Task: find the strain along [110] under uniaxial stress at which Sr3Ru2O7 (I4/mmm) has a mean nearest-neighbour distance of 2.0907 Å, give or take 0.0008 Å. Each run uses PBEsol in VASP. Calculations can be run at -4.5, -3, -1.5 and 0 %, and at no other setting.

We start at 0 %. The result is 2.1074 Å. So far the value is too high. Since stretching a crystal usually moves its atoms apart, the search moves to -1.5 %. The result is 2.1008 Å. A linear estimate from the last two points puts the target near -3.8 %. We run at -4.5 %, the closest setting on offer, and get 2.0908 Å. The target is met, so the search finishes.

Here are all the runs from this section, listed in the order they were made.

| strain (%) | mean nearest-neighbour distance (Å) |
|---|---|
| 0 | 2.1074 |
| -1.5 | 2.1008 |
| -4.5 | 2.0908 |